To identify the share of S replaced by Se giving a mean nearest-neighbour distance of 2.713 Å (tolerance 0.006 Å) for Na5InS4 (P2_1/m), we performed PBEsol calculations in VASP at several settings. Runs are available at 0, 37.5, 50, 87.5 and 100 % and at no other settings.

Starting at 100 %, we obtain 2.744 Å. Since the first run was made at an extreme setting and the value obtained was too high, the remaining settings all lie on one side. Of these, 87.5 % is the next, and it gives 2.711 Å. With the target of 2.713 Å now matched within the tolerance, the search ends after two runs.